## Screening crystals that contain magnesium for a target band gap

Among 10 crystals that contain magnesium, a crystal with a band gap of 1.250 eV, within 0.050 eV, is sought. The candidates are calculated individually with WC in Elk 10.4.9. Prior to these calculations, all structures were relaxed using r2SCAN.

The table below gives the known mean atomic mass for every candidate.

```
candidate              mean atomic mass (u)
MgAg (CsCl type)                      66.09
MgTe2 (R-3m)                          93.17
LiMgAs (half-Heusler)                 35.39
MgTe (NiAs type)                      75.95
MgHfSe3 (R-3)                         87.94
MgIn (CsCl type)                      69.56
LiMgSb (P6_3mc)                       51.00
MgAu3 (Cu3Au type)                   153.80
MgAuSb (half-Heusler)                114.35
MgGeO2 (R-3m)                         32.23
```

Among crystals that contain magnesium, a higher mean atomic mass has in earlier results mostly gone together with a smaller band gap. The search makes use of this tendency. MgTe is calculated first. Its band gap is 0.873 eV. Being too low, the last result points to a lower mean atomic mass. LiMgSb, with 51.00 u, is calculated next and gives 1.083 eV. Since the value falls short of the target, the next candidate has a lower mean atomic mass. This is LiMgAs (35.39 u), which yields 1.262 eV. With this result inside the tolerance, the crystal is identified and the search stops.